# Adjusting the pressure to set the density of TiAl (P4/mmm)

Calculations with r2SCAN in the unnamed plane-wave code were made to find at which pressure the density of TiAl (P4/mmm) would come to 3.935 g/cm³, with a tolerance of 0.010 g/cm³. No settings other than 0, 2, 4, 6 and 8 GPa could be used for the runs.

A first run was made at 4 GPa. It gave 3.993 g/cm³. So far the result had been too high. It is known that pressure raises the density. The search therefore moved to 2 GPa, and this gave 3.933 g/cm³.

With this value inside the tolerance, the search was complete after two runs. By interpolation between the runs, exactly 3.935 g/cm³ corresponded to about 2.07 GPa.